Which of the crystals of space group I-4 has the wanted band gap

Among 13 crystals of space group I-4, we look for one whose band gap is 1.24 eV, to within 0.10 eV. Each candidate is calculated separately with PBE, using GPAW. Before these calculations, the structures were relaxed with a different method, PBEsol.

The table below lists the mean atomic mass of each candidate, which is already known.

| candidate | mean atomic mass (u) |
|---|---|
| HfZnCu2S4 | 62.4 |
| GaInB2N4 | 32.8 |
| ZnGa2Se4 | 74.4 |
| Li2AlInTe4 | 83.3 |
| SiGeS4 | 38.2 |
| CdSO4 | 34.7 |
| LiIn2AgSe4 | 82.5 |
| HfGe2SnO8 | 47.5 |
| HfSnSe4 | 102.2 |
| Zn4SnO5 | 46.0 |
| SiPbO4 | 49.9 |
| SrHfTiPbO6 | 61.7 |
| ZrHf2TiO8 | 52.0 |

For crystals of space group I-4, earlier results suggest a simple trend: the mean atomic mass and the band gap tend to move in opposite directions, so a higher mean atomic mass mostly means a smaller band gap. We let this trend guide the search.

Our starting candidate is SiPbO4. Its band gap turns out to be 1.92 eV.

Since the value is too high, the next candidate should have a higher mean atomic mass. We take HfZnCu2S4, with 62.4 u, which gives 1.28 eV.

This is close enough to the target, so we have found the crystal in question.